Task: find the strain along [0001] under uniaxial stress at which the volume per atom of AlGaInN3 (P3m1) reaches 12.54 Å³, within 0.01 Å³. Calculations with PBEsol in VASP answer this. Runs are possible only at 0, +1.2, +2.4 and +3.6 %.

The first run, at 0 %, gives 12.38 Å³. Current value: too low. It is known that stretching a crystal usually gives it more volume. Accordingly, +1.2 % comes next and gives 12.46 Å³.

The last two results, joined by a straight line, point to about +2.4 %. At +2.4 %, the closest setting, the value is 12.54 Å³. Close enough to 12.54 Å³. The search stops after three runs.